Using PBE in VASP, the biaxial strain in the (0001) plane was adjusted from run to run to bring the volume per atom of Li2NbOsO6 (R3) to 10.368 Å³, within 0.020 Å³. The available settings are limited to -2.4, -1.6, -0.8 and 0 %.

The first run, at 0 %, gives 10.580 Å³.

The value so far is too high. Since stretching a crystal usually gives it more volume, the next run used −1.6 %, which gave 10.377 Å³.

As this is close enough to the target of 10.368 Å³, no further runs were needed.